## A search over crystals of space group P3_121 for a chosen density

We search 12 crystals of space group P3_121 for a density of 5.718 g/cm³, allowing a deviation of 0.100 g/cm³. The calculations, one candidate at a time, use LDA in VASP. The following table shows the known mean atomic mass of all candidates.

```json
[
  {"candidate": "SiO2", "mean atomic mass (u)": 20.03},
  {"candidate": "BPO4", "mean atomic mass (u)": 17.63},
  {"candidate": "GaNO4", "mean atomic mass (u)": 24.62},
  {"candidate": "Se", "mean atomic mass (u)": 78.97},
  {"candidate": "GaAsO4", "mean atomic mass (u)": 34.77},
  {"candidate": "GaPO4", "mean atomic mass (u)": 27.45},
  {"candidate": "SnO2", "mean atomic mass (u)": 50.24},
  {"candidate": "GeO2", "mean atomic mass (u)": 34.88},
  {"candidate": "AlPO4", "mean atomic mass (u)": 20.33},
  {"candidate": "TiO2", "mean atomic mass (u)": 26.62},
  {"candidate": "TaGaO4", "mean atomic mass (u)": 52.44},
  {"candidate": "CdTe", "mean atomic mass (u)": 120.00}
]
```

We can guide the search with a trend seen in earlier results for crystals of space group P3_121: where the mean atomic mass is higher, the density is mostly higher as well.

1. The calculation for TaGaO4, our first candidate, yields 5.152 g/cm³.
2. Because the value is below the target, we look for a higher mean atomic mass and take Se (78.97 u). Its result is 5.694 g/cm³.

With this result the search is over, because this crystal is the one being sought.